Which pressure gives CdAu2Pt2Ge (P-6m2) a lattice parameter a of 4.6008 Å, within 0.0030 Å? We address this with PBE calculations in Quantum ESPRESSO. Calculations are available only at 0, 1.5, 3 and 4.5 GPa.

The first run, at 0 GPa, gives 4.6252 Å. The result to date is too high. The next step follows from the fact that pressure usually shortens the lattice parameters. Setting 3 GPa gives 4.5947 Å. The results at 0 GPa and 3 GPa bracket the target. The next run uses 1.5 GPa, between the two. This yields 4.6094 Å. Between 1.5 GPa and 3 GPa, two neighbouring settings, the result passes the target of 4.6008 Å. Both results lie outside the tolerance. With 4.5947 Å, 3 GPa is the closer of the two. The target would be reached at roughly 2.4 GPa on a straight line.